Task: find the biaxial strain in the (001) plane at which the band gap of TaO2F (P4_2/mmc) reached 2.229 eV, within 0.010 eV. Calculations were run with PBE in Quantum ESPRESSO. Runs were possible only at -3, -1.5, 0, +1.5 and +3 %.

Started at 0 %. Result: 2.111 eV. Since the value was too low and one run gave no direction, the next run was placed at −3 %. Result: 2.234 eV.

The search ended here, since the result was inside the tolerance. Total: two runs. An interpolation between the runs put the exact value of 2.229 eV at about −2.88 %.